# Which biaxial strain in the (0001) plane brings TiTaNb2N4 (P3m1) to the wanted mean nearest-neighbour distance

Here is how I looked for the biaxial strain in the (0001) plane that brings the mean nearest-neighbour distance of TiTaNb2N4 (P3m1) to 2.1683 Å, within 0.0030 Å. All runs used r2SCAN+D3(BJ) in the unnamed plane-wave code. Runs are possible at -3, -1.5, 0, +1.5 and +3 % and at no setting in between.

Starting at −1.5 %, the calculation gave 2.1560 Å.

With the current value too low, and given that stretching a crystal usually moves its atoms apart, the sensible next step was 0 %. It produced 2.1699 Å.

With that, the target of 2.1683 Å is met within the tolerance, and the search is done.